Which of 14 crystals of space group P4/mmm has a longitudinal speed of sound of 2.804 km/s, within 0.100 km/s? The search answers this by calculating one candidate at a time with MACE-MPA-0 in MACE. The following table gives the volume per atom of each candidate. The values come from earlier calculations.

```
candidate    volume per atom (Å³)
LuMnHg2                    21.208
Nb2CoIr                    15.325
Ba2ZrPbO6                  15.914
Sc2AlGaN4                  10.546
MnZn2Al2Ni3                12.359
LiYHf2O6                   13.450
La2ScAlO6                  12.290
Ba2ZrSnO6                  15.049
AgPd2Sn                    17.502
Ba4Zr3SnO12                15.252
Ba2GePbO6                  14.482
KLaSn2O6                   13.815
HfMoSi4                    14.355
NbW3                       16.513
```

Among crystals of space group P4/mmm, a larger volume per atom mostly goes with a lower longitudinal speed of sound. The search uses this to pick candidates.

The first candidate is KLaSn2O6. Its longitudinal speed of sound comes out as 6.464 km/s. The result is too high. So the search turns to a larger volume per atom. The choice is LuMnHg2, at 21.208 Å³. Its result is 2.833 km/s. This value is close enough to the target. No further crystal is checked.